# Matching a required minimum direct gap among crystals of space group Amm2

Among 9 crystals of space group Amm2, one with a minimum direct gap of 2.7 eV to within 0.1 eV is sought. Each candidate in turn is calculated with PBEsol in GPAW. From earlier calculations, the formation energies of the candidates are as follows.

| candidate | formation energy (eV/atom) |
|---|---|
| KLaHf2O6 | −3.30 |
| HfGeO3 | −2.41 |
| CaZr2PbO6 | −2.93 |
| LaNbPb2O6 | −2.23 |
| Cs2CuAuO4 | −0.87 |
| HfSnPb2O6 | −2.02 |
| SrTiO3 | −3.24 |
| Al8Sb6AsP | −0.19 |
| ZrTiPb2S6 | −0.96 |

Since earlier results for crystals of space group Amm2 mostly pair a higher formation energy with a smaller minimum direct gap, the candidates are chosen accordingly.

1. The search starts with HfGeO3, which gives 3.0 eV.
2. To bring the value down, a crystal with a higher formation energy is needed. HfSnPb2O6, with −2.02 eV/atom, gives 2.3 eV.
3. A straight line through the last two results suggests a formation energy near −2.24 eV/atom. LaNbPb2O6, at −2.23 eV/atom, is the nearest remaining candidate and yields 2.7 eV.

With this result the search is complete after three runs, and this crystal is the one sought.